Searching crystals of space group P6_3/mmc for a target minimum direct gap

To find which of 11 crystals of space group P6_3/mmc reaches a minimum direct gap of 6.322 eV within 0.100 eV, calculations with HSE06@PBE in GPAW 26.7.0 are made candidate by candidate. The structures used here had been relaxed beforehand with rev-vdW-DF2. Each candidate's mean atomic mass is known beforehand and appears in the table below.

| candidate | mean atomic mass (u) |
|---|---|
| SiC | 20.0 |
| GaN | 41.9 |
| ZnO | 40.7 |
| WSe2 | 113.9 |
| C | 12.0 |
| GaTe | 98.7 |
| AlN | 20.5 |
| PbSe | 143.1 |
| WO2 | 71.9 |
| BN | 12.4 |
| WS2 | 82.7 |

The choice is guided by earlier results for crystals of space group P6_3/mmc: in these, a higher mean atomic mass mostly comes with a smaller minimum direct gap.

The first candidate is GaTe, and its minimum direct gap comes out as 1.122 eV. Too low a result calls for a lower mean atomic mass, and BN, with 12.4 u, gives 4.842 eV. Next, because the value is too low, comes C, whose mean atomic mass of 12.0 u is lower. Its result is 6.265 eV. The crystal thus meets the target within the tolerance, and the search ended.